Net spin moment per atom as a selection criterion for crystals of space group P4/mmm that contain platinum

The task is to find, among 10 crystals of space group P4/mmm that contain platinum, one with a net spin moment per atom of 1.6 μB ± 0.1 μB. The candidates are calculated one after another with LDA in Quantum ESPRESSO 7.5. The structures were not relaxed with the method used here but were obtained earlier with PBEsol.

Earlier calculations give the following values of density of states near the Fermi level for the candidates.

```
candidate    DOS within 0.2 eV of the Fermi level (states/eV per atom)
Fe5Co2NiPt2                                                        0.9
FeCoPt2                                                            0.8
FeNi5Pt2                                                           1.3
Co2NiPt4Ir                                                         1.6
CoNi6Pt                                                            1.4
Fe6NiPt                                                            1.0
Fe3NiPt2                                                           1.0
Fe2NiPt                                                            0.7
FePdPt2                                                            1.2
Co2NiPt                                                            1.1
```

For crystals of space group P4/mmm that contain platinum, earlier results suggest that a higher density of states near the Fermi level usually comes with a smaller net spin moment per atom, so the choice follows that trend.

For FeCoPt2, chosen first, the result is 1.4 μB. The result is below the target. The next candidate should have a lower density of states near the Fermi level, and Fe2NiPt (density of states near the Fermi level 0.7 states/eV per atom) gives 1.6 μB. Since this value is within the tolerance of the target, the crystal is the one sought, found after two runs.